## Screening crystals that contain arsenic for a target density

Among 12 crystals that contain arsenic, one with a density of 4.493 g/cm³ to within 0.100 g/cm³ is sought. Candidates are calculated one after another, using PET-MAD-S 1.6+D3(BJ) in UPET 0.3.1. The candidates and their known mean atomic mass are listed below.

```
candidate	mean atomic mass (u)
Ga3As2P (Pmn2_1)	65.00
WAsBr (P6_3mc)	112.89
CdAs2O6 (P-31m)	39.81
GaIn2As3 (Imm2)	87.35
Al2Ga2SbAs3 (Amm2)	67.49
Al3As2P (Cm)	43.63
Al3GaSbAs3 (R3m)	62.15
In4SbAsP2 (P-4m2)	89.74
MoAsF (R3m)	63.29
Al5Ga3As8 (Cm)	58.97
Si3As4 (P31c)	54.85
AlGa6InAs4P4 (P1)	61.48
```

The selection relies on a trend seen in earlier results for crystals that contain arsenic: a higher mean atomic mass mostly accompanies a higher density. The first calculation, for Ga3As2P, gives 5.006 g/cm³. As the result lies above the target, Al5Ga3As8 is chosen next for its lower mean atomic mass of 58.97 u. It yields 4.345 g/cm³. A straight line through the last two results places the target at a mean atomic mass of about 60.32 u. Of the remaining candidates, AlGa6InAs4P4 comes closest, at 61.48 u, and gives 4.674 g/cm³. The search ends without a match. Given the results so far and the rule that guided the search, the wanted crystal should have a mean atomic mass between 58.97 u and 61.48 u, yet none of the untried candidates falls in that interval. The closest result was that of Al5Ga3As8, at 4.345 g/cm³.